This section looks at the uniaxial stress of Al2In2As3N (Pm). We look for the strain along [100] under uniaxial stress where it equals -1.2 GPa, within 0.1 GPa. All runs use WC in SIESTA. Only the following settings are possible for the runs: -2.4, -1.2, +1.2 and +2.4 %.

At +2.4 %, the first run gives 1.4 GPa. It is known that more stretching needs more tensile stress. The current value is too high, so the next setting was -1.2 %. This run gave -0.6 GPa. Fitting a straight line to the last two runs, we expect the target at about -2.3 %. We run at -2.4 %, as close as we can get. The result is -1.2 GPa. That is close enough to the target of -1.2 GPa. The search stops here.

Every run from the steps above appears in the table below, with the first run at the top.

| strain (%) | uniaxial stress (GPa) |
|---|---|
| 2.4 | 1.4 |
| -1.2 | -0.6 |
| -2.4 | -1.2 |